Search for the biaxial strain in the (0001) plane that gives SiC (P3m1) a target strain normal to the plane

At which biaxial strain in the (0001) plane does SiC (P3m1) have a strain normal to the plane of -0.48 %? A deviation of up to 0.05 % is accepted. The search uses PET-MAD-S 1.6 calculations run in UPET 0.3.1. Runs are possible only at the following settings: -2.4, -1.2, +1.2 and +2.4 %.

The search starts at -2.4 %. The result is 0.54 %. Status: the value is too high. Known relation: a crystal that is stretched in a plane usually gets thinner across it. Next setting: +1.2 %. Result: -0.25 %. A linear estimate from the last two runs gives about +2.2 %. The closest setting available is +2.4 %. The run there gives -0.48 %. The condition is fulfilled. No further runs are needed.

Below, the runs are listed in the order in which they were carried out.

```
strain (%)  normal strain (%)
-2.4                     0.54
1.2                     -0.25
2.4                     -0.48
```